### Determination of the biaxial strain in the (100) plane that yields a prescribed in-plane stress in Al4CoCu2Pt (Cmmm)

At which biaxial strain in the (100) plane does the in-plane stress of Al4CoCu2Pt (Cmmm) come to -1.21 GPa, within 0.10 GPa? This is determined below with PBEsol in VASP 6.6.1. The settings considered here are restricted to -2, -1, +1 and +2 %.

An initial run is made at -1 % and results in -0.91 GPa. It is known that more stretching needs more tensile stress. With the current value too high, the calculation was therefore repeated at -2 %, which yielded -1.43 GPa. The results for -2 % and -1 % lie on either side of -1.21 GPa, and no other settings are available between them. Since both miss the tolerance, the search is concluded without success. The closer result, -1.43 GPa, belongs to -2 %, and a linear estimate places the target near -1.6 %.